Finding the share of As replaced by Sb at which AlTlAsP (P3m1) reaches a target lattice parameter a

The aim is to find the share of As replaced by Sb at which AlTlAsP (P3m1) has a lattice parameter a of 4.149 Å, within 0.010 Å. Each run is a PET-OMat-S+D3(BJ) calculation in UPET 0.3.1. No settings other than 0, 33.3, 66.7 and 100 % can be run.

Run 1, at 100 %: 4.314 Å.
The value from the first run, taken at a range limit, exceeds the target. The search continues on the one open side with 66.7 %, which gives 4.249 Å.
A straight line through the last two runs reaches the target at about 15 %. The nearest available setting is 0 %, which gives 4.126 Å.
Since the results at 0 % and 66.7 % bracket the target, a run at 33.3 %, between them, comes next. It yields 4.186 Å.
Result: no setting within tolerance. Best available is 0 % at 4.126 Å. The target of 4.149 Å falls between 0 % and 33.3 %, and a linear fit between them gives about 13 %.